Which of 12 crystals that contain titanium has a minimum direct gap of 3.1 eV, within 0.1 eV? Each candidate is calculated in turn. The calculations use PBE in GPAW 26.7.0. Each candidate already has a calculated mean nearest-neighbour distance. The values are as follows.

```
candidate                  mean nearest-neighbour distance (Å)
NaLaTi2O6 (I-42m)                                       2.0783
BaCaZrTiO6 (F-43m)                                      2.1699
BaMgTi2O6 (Pmm2)                                        1.9666
HfTiPb2Se6 (Pmm2)                                       2.5768
SrCaHfTiO6 (F-43m)                                      2.1477
TiSi3O8 (C2)                                            1.6528
PbTiO3 (cubic perovskite)                               2.1488
KScTi2O6 (P4/mmm)                                       2.0744
Zr2HfTiSe8 (I-42m)                                      2.5846
CaTi2O5 (Pmmn)                                          1.8928
ZrHf2TiO8 (P-4m2)                                       2.0352
TiSiO4 (P2_1)                                           1.6971
```

Among crystals that contain titanium, a larger mean nearest-neighbour distance mostly goes with a smaller minimum direct gap. Earlier results show this. The choice of candidate follows from it.

The opening candidate is ZrHf2TiO8, with a result of 2.3 eV. This lies below the target. The search moves to a smaller mean nearest-neighbour distance. The candidate is BaMgTi2O6 (1.9666 Å), and it gives 3.0 eV. This crystal is the one sought. The search ends.